## Tuning the density of ZrGeO4 (I-4m2) by pressure

Goal: a density of 4.999 g/cm³ (within 0.010 g/cm³) for ZrGeO4 (I-4m2), reached by changing the pressure. Calculations were done with PBE in Quantum ESPRESSO. Only the settings 0, 2, 4, 6 and 8 GPa were available for the runs.

We started at 0 GPa, which gave 4.919 g/cm³. Because pressure raises the density and the last result was too low, the next setting followed directly: 2 GPa. Its run gave 4.977 g/cm³. The direction was right, but the step fell short. We went further, to 4 GPa, and got 5.033 g/cm³. No setting met the target. 2 GPa and 4 GPa are neighbours among the available settings and their results bracket 4.999 g/cm³, but neither was within the tolerance. The closest was 2 GPa, with 4.977 g/cm³. A straight line between the two results reaches the target at about 2.8 GPa.